Calculations with r2SCAN in VASP are used to determine the biaxial strain in the (110) plane at which the density of IrO2 (rutile) equals 11.350 g/cm³, within a tolerance of 0.030 g/cm³. Each run must use one of the following settings: -2, -1, 0, +1 and +2 %.

At 0 %, the calculation yields 11.535 g/cm³.

Because the current value is too high and stretching a crystal usually lowers its density, the setting is moved accordingly. The run at +1 % gives 11.367 g/cm³. The result falls within the tolerance, and the search stops after two runs.